# Search among films with (100) faces that contain oxygen for a crystal with a given ionisation energy

The aim is to find, among 17 films with (100) faces that contain oxygen, a crystal whose ionisation energy is within 0.1 eV of 5.5 eV. Each candidate is calculated in turn with PBEsol in Quantum ESPRESSO 7.5. The band gap of each candidate, known from earlier calculations, is listed below.

```json
[
  {"candidate": "CaSO4(100)", "crystal structure": "Cmcm", "film": "3.5 Å", "band gap (eV)": 5.184},
  {"candidate": "MgTa2O6(100)", "crystal structure": "P4_2/mnm", "film": "9.5 Å", "band gap (eV)": 3.315},
  {"candidate": "TaNO(100)", "crystal structure": "P2_1/c", "film": "9.8 Å", "band gap (eV)": 1.609},
  {"candidate": "CaMnO3(100)", "crystal structure": "Pnma", "film": "7.9 Å", "band gap (eV)": 0.208},
  {"candidate": "Nb2O5(100)", "crystal structure": "C2/m", "film": "6.4 Å", "band gap (eV)": 1.777},
  {"candidate": "TiGeO4(100)", "crystal structure": "Pmn2_1", "film": "4.4 Å", "band gap (eV)": 0.960},
  {"candidate": "MgHfTiO5(100)", "crystal structure": "C2/m", "film": "10.0 Å", "band gap (eV)": 2.623},
  {"candidate": "SiGeO4(100)", "crystal structure": "Cmmm", "film": "9.1 Å", "band gap (eV)": 2.576},
  {"candidate": "BaZnSO(100)", "crystal structure": "Cmcm", "film": "9.8 Å", "band gap (eV)": 2.030},
  {"candidate": "TiO2(100)", "crystal structure": "P4_2/mnm", "film": "13.8 Å", "band gap (eV)": 2.182},
  {"candidate": "MgZn3O4(100)", "crystal structure": "Imm2", "film": "3.5 Å", "band gap (eV)": 1.665},
  {"candidate": "AgBiTeO(100)", "crystal structure": "P4/nmm", "film": "4.1 Å", "band gap (eV)": 0.429},
  {"candidate": "ZrHfO4(100)", "crystal structure": "Cmmm", "film": "13.7 Å", "band gap (eV)": 3.680},
  {"candidate": "LaClO(100)", "crystal structure": "P4/nmm", "film": "8.1 Å", "band gap (eV)": 4.274},
  {"candidate": "NbCrO4(100)", "crystal structure": "I-4m2", "film": "7.7 Å", "band gap (eV)": 0.260},
  {"candidate": "RbAuO2(100)", "crystal structure": "Cmcm", "film": "7.1 Å", "band gap (eV)": 0.798},
  {"candidate": "MnSeO3(100)", "crystal structure": "Pnma", "film": "12.0 Å", "band gap (eV)": 0.727}
]
```

Among films with (100) faces that contain oxygen, a larger band gap has mostly gone with a higher ionisation energy in earlier results. The choice is guided by this. We start with LaClO(100), whose ionisation energy comes out as 5.8 eV. A smaller band gap should lower the result, so ZrHfO4(100) (3.680 eV) is calculated next, giving 7.4 eV. Contrary to the rule of thumb, the result moved away from the target with ZrHfO4(100). Factors other than the band gap play a role, and we go on. Since the result is too high, we turn to a smaller band gap and take MgZn3O4(100) (1.665 eV). It gives 5.5 eV. This crystal matches the target of 5.5 eV within tolerance and is the one sought, found after three runs.